# Selecting from crystals of four elements by volume per atom

Which of 11 crystals of four elements has a volume per atom of 20.3 Å³, within 0.8 Å³? The volume per atom is calculated with PBEsol in the unnamed code, one candidate at a time. The table below gives the mean atomic mass of each candidate, known in advance.

\begin{tabular}{lr}
\hline
candidate & mean atomic mass (u) \\
\hline
HfNb2Ru3N6 (P3m1) & 62.63 \\
Li2CdSiTe4 (I-42m) & 83.10 \\
Cd2Pb2Te3Se (P3m1) & 137.62 \\
AlGa3In2Sb6 (P3m1) & 99.70 \\
Hf2NiPtGe2 (P-4m2) & 126.00 \\
TaCrAlC (P6\_3mc) & 67.98 \\
HfSiSnO6 (P2) & 46.81 \\
ZnPbSeS (R3m) & 95.90 \\
Zr2TaC2N (P3m1) & 66.90 \\
TiNiBi2Te6 (R3) & 129.01 \\
Ti4Pt4Si3Ge (P-43m) & 94.06 \\
\hline
\end{tabular}

The search relies on a trend seen in earlier results for crystals of four elements. Those with a higher mean atomic mass mostly have a larger volume per atom.

1. The first candidate is Cd2Pb2Te3Se. Its volume per atom comes out as 37.8 Å³.
2. That is too high, so the next candidate has a lower mean atomic mass: Li2CdSiTe4, with 83.10 u. It gives 29.6 Å³.
3. The value lies above the target, so the next candidate needs a lower mean atomic mass. HfSiSnO6, with 46.81 u, gives 20.0 Å³.

That settles it: this is the crystal that was looked for.